## Searching crystals of two elements for a given minimum direct gap

The question now is which of 12 crystals of two elements has a minimum direct gap of 3.69 eV, to within 0.10 eV. I calculate the minimum direct gap with TASK in GPAW 26.7.0, one candidate at a time. I should add that the structures themselves were relaxed earlier with PBE, not with the method used for these values.

Each candidate comes with a known mean atomic mass, given in this table.

| candidate | structure | mean atomic mass (u) |
|---|---|---|
| CaS | P6_3/mmc | 36 |
| TiO2 | P4_2/mnm | 27 |
| ZnS | P6_3mc | 49 |
| GaP | zinc blende | 50 |
| SiC | P6_3mc | 20 |
| GaAs | zinc blende | 72 |
| SrTe2 | Pa-3 | 114 |
| BP | zinc blende | 21 |
| HfC | zinc blende | 95 |
| LiH | rock salt | 4 |
| GaN | zinc blende | 42 |
| SnO2 | P4_2/nmc | 50 |

For crystals of two elements, I know from earlier results that the minimum direct gap mostly falls as the mean atomic mass rises. Where I need a smaller minimum direct gap, I pick a candidate whose mean atomic mass is higher.

The first candidate is SiC. It gives 4.20 eV. Since the value lies above the target, I choose a crystal with a higher mean atomic mass. This is CaS (36 u), which gives 4.76 eV. The rule of thumb does not hold for CaS, whose result moved away from the target. Evidently the mean atomic mass is not everything. The search goes on. Since the value lies above the target, I choose a crystal with a higher mean atomic mass. This is GaAs (72 u), which gives 1.22 eV. A linear estimate from the last two runs gives a mean atomic mass of about 47 u. The closest candidate still available is ZnS, at 49 u, and it comes out at 3.72 eV. This is close enough to the target of 3.69 eV, so I stop here with this crystal after four runs.